**Tuning the volume per atom of W2Sn2Te3S5 (P3m1) through the biaxial strain in the (0001) plane**

At which biaxial strain in the (0001) plane does W2Sn2Te3S5 (P3m1) reach a volume per atom of 22.716 Å³, within 0.030 Å³? This is answered with rev-vdW-DF2 calculations in VASP. Only the settings -1, -0.5, 0, +0.5 and +1 % are available for calculation.

The first run, at -1 %, gives 22.391 Å³.

The search has so far given a value that is too low. We used the fact that stretching a crystal usually gives it more volume to choose the next setting. That setting is -0.5 %. The result is 22.564 Å³.

From a straight line through the last two results, the target lies at about -0.06 %. The next run is at 0 % and gives 22.734 Å³.

The deviation from 22.716 Å³ is within the tolerance. In total, the search took three runs.